In this example we search for a value of the strain along [001] under uniaxial stress. At that value, the mean nearest-neighbour distance of Si5Ge3Sn2 (Cm) should be 2.4498 Å, give or take 0.0007 Å. We use SevenNet-0 in SevenNet 0.13.0 for every run. Only the following settings can be chosen for a run: -1.5, -0.75, 0, +0.75 and +1.5 %.

We begin at +0.75 %. The first run gives 2.4527 Å. The current value is too high. Here the physics helps, since stretching a crystal usually moves its atoms apart. The next setting is therefore -0.75 %. It gives 2.4461 Å. From the last two runs, a linear estimate gives about +0.09 %. The nearest available setting is 0 %. It yields 2.4495 Å. This is within the tolerance. So the search stops here.